# Selection from crystals of space group Pmm2 by volume per atom

Calculations with PBEsol in the unnamed code were performed for one candidate at a time, to identify which of 11 crystals of space group Pmm2 has a volume per atom of 22.703 Å³ within 0.600 Å³.

Known values of the mean atomic mass for the candidates are as follows.

| candidate | mean atomic mass (u) |
|---|---|
| GaIn5SbP5 | 76.7 |
| InCuAg2 | 98.5 |
| GaInAs2 | 83.6 |
| SiSn | 73.4 |
| SrZr2PbS6 | 67.0 |
| AlGa3SbAsP2 | 61.8 |
| VW2MoC4 | 70.3 |
| Cd3HgTe3S | 119.1 |
| Ba10Al10InSb | 85.4 |
| TaGaCd2As4 | 96.9 |
| In3Sb2P | 103.2 |

The choice of candidates relied on earlier results for crystals of space group Pmm2, in which the volume per atom is mostly larger where the mean atomic mass is higher.

Starting with Cd3HgTe3S, the volume per atom comes out as 31.695 Å³. To lower the result, a candidate with a lower mean atomic mass was selected: TaGaCd2As4, with 96.9 u. It gives 25.531 Å³. A straight line through the last two results puts the target at a mean atomic mass of about 86.7 u. Of the remaining candidates, Ba10Al10InSb (85.4 u) comes nearest and gives 31.024 Å³. The result for Ba10Al10InSb moved away from the target, contrary to the rule of thumb, so the mean atomic mass alone does not determine the outcome. The search was continued. Since the value exceeds the target, AlGa3SbAsP2 was taken next because of its lower mean atomic mass of 61.8 u. The result is 22.718 Å³. This crystal is the one sought, and the search ends after four runs.